**Screening crystals that contain niobium for a wanted density**

Out of 17 crystals that contain niobium, which one has a density of 11.9 g/cm³, to within 0.3 g/cm³? I calculated the candidates one by one with PBEsol in VASP 6.6.1. For each candidate, the known mean atomic mass is given in the following table.

| candidate | mean atomic mass (u) |
|---|---|
| TaNbAl2O8 (Immm) | 37.98 |
| Ti3NbSi8 (Pmm2) | 38.43 |
| Zr4NbN5 (I4/mmm) | 52.78 |
| Nb3V (Fm-3m) | 82.42 |
| NbNi6Mo (P-6m2) | 67.63 |
| NbRhSn (half-Heusler) | 104.84 |
| NbWTe4 (Pmn2_1) | 131.19 |
| Nb4SbAsN2 (Pc) | 74.54 |
| TaNb4P5 (C2/m) | 70.74 |
| Zr2NbRuN4 (Cmmm) | 54.06 |
| HfNb (P2_1/m) | 135.70 |
| NbRh3 (Cu3Au type) | 100.41 |
| KNbO3 (R3m) | 36.00 |
| Nb3VO8 (Cmmm) | 38.14 |
| ZrTaNb4N6 (Cm) | 60.65 |
| LiNbF3 (R-3) | 31.37 |
| SrHfNb2O8 (Cm) | 48.33 |

In crystals that contain niobium, the mean atomic mass and density have tended to move together in earlier results: a higher mean atomic mass mostly means a higher density. That guides the search.

For the first calculation I took Nb4SbAsN2. The result is 8.1 g/cm³. That is too low, so the next candidate should have a higher mean atomic mass: NbWTe4, with 131.19 u. It gives 8.7 g/cm³. Since the result is too low, I moved to a crystal with a higher mean atomic mass, namely HfNb (135.70 u), which gives 11.7 g/cm³. So this is the one, and the search ends after three runs.